We want to find the biaxial strain in its plane at which InS (single layer) has an ionisation energy of 6.32 eV, within 0.02 eV. The runs are done with PBE, using GPAW. We should keep in mind that runs can only be made at the following settings: 0, +1.5, +3 and +6 %.

The first calculation is done at 0 %. It gives 6.35 eV. With the first run at one end of the range and its value too high, there is only one direction left to search. +1.5 % comes next and yields 6.26 eV. Here the search ends without a match. The settings 0 % and +1.5 % are neighbours, and the target of 6.32 eV falls between their results, but neither result lies within the tolerance. The closer of the two is 0 %, at 6.35 eV. A straight line between the two results would reach the target at about +0.5 %.